Which of 11 crystals of space group P6/mmm has a density of 3.34 g/cm³, within 0.30 g/cm³? The density is calculated for one candidate at a time. The calculations use PBE in the unnamed plane-wave code.

For each candidate, the mean atomic mass is known in advance. It is shown below.

```
candidate	mean atomic mass (u)
Al4Ir	60.03
Sc2GaN3	33.61
SiC	20.05
Be4Pt2Os	88.06
Ba2Ir	155.63
WB5	39.65
W2Cl3	94.81
CaTa2	133.99
AgAs2	85.90
CdS4	48.13
Cs3Sc2Hf	111.19
```

Among crystals of space group P6/mmm, a higher mean atomic mass mostly goes with a higher density. Earlier results show this. We use it to pick the next candidate.

Ba2Ir is calculated first. The result is 9.12 g/cm³. This lies above the target. A lower mean atomic mass should help. Al4Ir is taken next, with a mean atomic mass of 60.03 u. The result is 4.51 g/cm³. Draw a straight line through the last two results. It reaches the target near a mean atomic mass of 35.77 u. The closest remaining candidate is Sc2GaN3, with 33.61 u. Its result is 4.24 g/cm³. The result is above the target. A crystal with a lower mean atomic mass is needed. SiC has a mean atomic mass of 20.05 u, and it gives 3.22 g/cm³. This crystal meets the target of 3.34 g/cm³. The search is complete.